For a set of 10 crystals of space group Pmm2, a candidate with a density of states near the Fermi level of 0.366 states/eV per atom, within 0.010 states/eV per atom, was sought. The calculations were performed with GPAW and MS2, one candidate at a time. The structures used here were obtained from a preceding relaxation with PBEsol. The candidates are listed below together with their known mean atomic mass.

```
candidate	mean atomic mass (u)
TiTaGe2	93.5
Cu3Sn2Bi3	131.9
ZrTaGe2	104.4
SrHf7	167.1
TaNbP2	84.0
InCuTeO	80.5
Cu3Ag3Sn2	94.0
TaNbGe2	104.8
NiCu2Ag3Sn2	93.4
TaVGe2	94.3
```

The choice of the next candidate was based on earlier results for crystals of space group Pmm2, according to which a higher mean atomic mass is mostly accompanied by a higher density of states near the Fermi level. The search was started with TaNbP2, giving 0.165 states/eV per atom. The value being below the target, the next candidate was TaNbGe2, which has a higher mean atomic mass (104.8 u). It gave 0.367 states/eV per atom. Agreement within the tolerance was thereby obtained, and the search among the crystals was ended after two runs.